### Selecting from crystals of space group P-3m1 by effective electron mass

Among 15 crystals of space group P-3m1, we seek one whose effective electron mass is 0.11 mₑ, to within 0.02 mₑ. Runs in VASP 6.6.1 with r2SCAN+rVV10 give the effective electron mass candidate by candidate. The crystal structures come from an earlier relaxation with rev-vdW-DF2.

The band gap of each candidate is known from earlier calculations and appears below.

```
candidate   band gap (eV)
Ba2Bi2Se5             0.7
Y2Ge2Te5              1.0
Sr2Bi2Se5             0.9
Ga2Ge2O5              0.8
GeBi2Sb2S7            0.6
Cd2Bi2Se5             0.6
CdPbTe2               0.4
MgIn2H8               3.5
TiSnS4                0.6
ZrSnS4                1.1
MgGa2H8               4.1
GeSnS4                0.8
Ge2Sb2S5              0.5
Sc2Ge2O5              1.1
HfSnS4                1.3
```

Earlier results for crystals of space group P-3m1 show a trend: the band gaps and effective electron masses mostly rise together. This trend steers the choice of the next candidate. The first calculation treats GeSnS4 and yields 0.40 mₑ. The result exceeds the target. We move to a smaller band gap and pick CdPbTe2 (0.4 eV), which gives 0.11 mₑ. The result matches the target of 0.11 mₑ within the tolerance. This is the crystal the search looks for.